### Cs2AgBiBr6 (Fm-3m): setting the lattice parameter a by varying the pressure

At which pressure does the lattice parameter a of Cs2AgBiBr6 (Fm-3m) come to 10.85 Å, within 0.03 Å? This was determined from TM calculations in VASP. It should be kept in mind that calculations are possible at 0, 2, 4 and 6 GPa and at no other settings.

The first run, at 0 GPa, gives 11.23 Å. The value so far is too high. Since pressure usually shortens the lattice parameters, the next run uses 2 GPa, which gives 11.00 Å.

From a straight line through the two most recent results, the target should be met near 3.3 GPa. The run was made at 4 GPa, the nearest possible setting, giving 10.83 Å. The target is reached at 4 GPa, where 10.83 Å is obtained. This took three runs.

A summary of all runs, in the order of execution, is given here.

| pressure (GPa) | a (Å) |
|---|---|
| 0 | 11.23 |
| 2 | 11.00 |
| 4 | 10.83 |